**Finding the pressure at which Al3GaSb4 (P-43m) reaches a target density**

The aim of this numerical experiment is to find the pressure at which the density of Al3GaSb4 (P-43m) reaches 4.374 g/cm³, within 0.020 g/cm³, using PBE calculations in VASP 6.6.1. The setup permits computations at 0, 1.5, 3 and 6 GPa, and no further settings are included in the series.

Starting at 1.5 GPa, we obtain 4.513 g/cm³.

As the current result is too high and pressure raises the density, the search continues on the side this indicates, with 0 GPa. That run gives 4.384 g/cm³. This lies within the tolerance around the target of 4.374 g/cm³, so the search ends here after two runs.